Setting biaxial strain in the (010) plane for a target volume per atom in CdNiPt2 (C2/m)

The question is at which biaxial strain in the (010) plane the volume per atom of CdNiPt2 (C2/m) reaches 14.41 Å³, within 0.01 Å³. Calculations with LDA in VASP answer it. Only the settings -0.5, 0, +0.5 and +1 % are available for runs.

The search starts at 0 %. The value there is 14.45 Å³. It is known that stretching a crystal usually gives it more volume. The value reached so far is too high. The next run therefore uses −0.5 %. Its result is 14.39 Å³. Between −0.5 % and 0 % there is no further setting. Their results enclose the target of 14.41 Å³. Each misses the tolerance. The best available result is 14.39 Å³, from −0.5 %. Interpolating linearly gives about −0.33 % for the target.